I want to find which of 11 crystals with the zinc-blende structure has a shear modulus of 111.8 GPa, within 2.0 GPa. I calculate the shear modulus for one candidate at a time with MACE-MPA-0+D3(BJ) in MACE.

I collected the mean nearest-neighbour distance of the candidates from earlier calculations:

| candidate | mean nearest-neighbour distance (Å) |
|---|---|
| CdTe | 2.84 |
| CdO | 2.21 |
| CdS | 2.54 |
| GaSb | 2.65 |
| InAs | 2.65 |
| SnC | 2.17 |
| AlP | 2.36 |
| AlSb | 2.66 |
| GaAs | 2.46 |
| CdSe | 2.66 |
| GeC | 1.99 |

For crystals with the zinc-blende structure, earlier results suggest that when the mean nearest-neighbour distance is larger, the shear modulus is mostly lower. That guides my next pick.

Candidate 1 is CdSe. Result: 10.9 GPa.

The result is below the target, so I picked GeC, with a smaller mean nearest-neighbour distance of 1.99 Å. Result: 111.8 GPa.

Close enough to 111.8 GPa. This is the one.